The uniaxial stress of ZrTiVN3 (P3m1) should reach -6.679 GPa, within 0.600 GPa. The strain along [1-100] under uniaxial stress needed for this is found by PBEsol calculations in Quantum ESPRESSO. Only the settings -1.6, -0.8, +0.8 and +1.6 % are accessible to the calculations.

At -0.8 %, the first run yields -3.135 GPa. Because more stretching needs more tensile stress, a value that is too high points to the next setting, -1.6 %. It gives -6.343 GPa. The result is within tolerance, which ends the search after two runs.